Among 8 films that contain manganese, one with a net spin moment per atom of 0.248 μB (tolerance 0.060 μB) is sought. Each candidate is calculated separately, PBEsol in VASP 6.6.1.

Earlier calculations give the density of states near the Fermi level of each candidate:

| candidate | crystal structure | film | DOS within 0.2 eV of the Fermi level (states/eV per atom) |
|---|---|---|---|
| MnCoS2(10-10) | P-3m1 | 8.5 Å | 0.65 |
| RbMnSb(100) | P4/nmm | 9.2 Å | 0.79 |
| Mg2MnB6(001) | C2/m | 18.4 Å | 0.33 |
| MnCo(110) | CsCl type | 6.0 Å | 1.20 |
| Mn2AsP(010) | Pmc2_1 | 17.7 Å | 0.60 |
| MnFe5(100) | C2/m | 6.8 Å | 1.21 |
| LaPrMn2As2(100) | – | 8 Å, Pr at the surface | 1.72 |
| Mn2Ga5(100) | P4/mbm | 8.7 Å | 0.47 |

For films that contain manganese, earlier results link density of states near the Fermi level and net spin moment per atom: where the density of states near the Fermi level is higher, the net spin moment per atom is mostly larger as well. This sets the order of the search.

The first candidate is Mn2Ga5(100). Its net spin moment per atom comes out as 0.678 μB. Too high. Mg2MnB6(001), whose density of states near the Fermi level is 0.33 states/eV per atom, is lower in density of states near the Fermi level and gives 0.264 μB. This crystal matches the target within the tolerance, which ends the search after two runs.